**Finding the biaxial strain in the (0001) plane that gives ZrRuN2 (R-3m) a chosen in-plane stress**

Aim: find the biaxial strain in the (0001) plane at which ZrRuN2 (R-3m) has an in-plane stress of -13.8 GPa, within 1.0 GPa. Method: PBE, run in Quantum ESPRESSO. The choice is restricted to -2, -1, +1 and +2 %.

Starting at -1 %, the value comes out at -6.5 GPa. The value so far is too high. Since more stretching needs more tensile stress, the next setting is -2 %, on the side this points to. It gives -13.3 GPa. This lies close enough to the target of -13.8 GPa, and the search stops after two runs.